To find which of 10 single layers reaches an ionisation energy of 5.476 eV (within 0.080 eV), I calculated candidates one after the other using PBEsol in Quantum ESPRESSO 7.5. These calculations start from structures that had already been relaxed with PBE+D3(BJ).

Earlier calculations already give the band gap of every candidate, listed below.

| candidate | band gap (eV) |
|---|---|
| TaVO5 | 1.9 |
| SI2O6 | 2.1 |
| ZrSnS4 | 0.2 |
| PtSe2 | 1.3 |
| HfNCl | 2.4 |
| WSe2 | 1.6 |
| ZrNCl | 1.9 |
| MoSe2 | 1.6 |
| PtSnSe4 | 0.8 |
| TiS3 | 0.2 |

For single layers, previous results suggest that the band gap and the ionisation energy mostly rise together. Candidates with a larger band gap should therefore have a higher ionisation energy, and I chose on that basis.

First up was SI2O6, with a result of 7.413 eV. Since the result was too high, I moved to a crystal with a smaller band gap, PtSnSe4 (0.8 eV), and got 5.449 eV. That puts it within the tolerance, so I stopped the search with this crystal.